This memo tracks a search over 9 crystals with the rutile structure that contain oxygen. Target band gap: 4.012 eV, within 0.300 eV. Runs use r2SCAN+rVV10 in the unnamed code, one crystal at a time.

The mean atomic mass of each candidate is already known:

| candidate | mean atomic mass (u) |
|---|---|
| IrO2 | 74.7 |
| ZrO2 | 41.1 |
| HfO2 | 70.2 |
| NiO2 | 30.2 |
| PbO2 | 79.7 |
| SiO2 | 20.0 |
| CO2 | 14.7 |
| TiO2 | 26.6 |
| RuO2 | 44.4 |

The choice follows a trend seen in earlier results. For crystals with the rutile structure that contain oxygen, those with a higher mean atomic mass mostly have a smaller band gap.

The first run is on SiO2. It gives 6.558 eV.

Too high, so we look for a higher mean atomic mass. ZrO2 has 41.1 u. It gives 4.124 eV.

This is the crystal that was looked for. The search ends after two runs.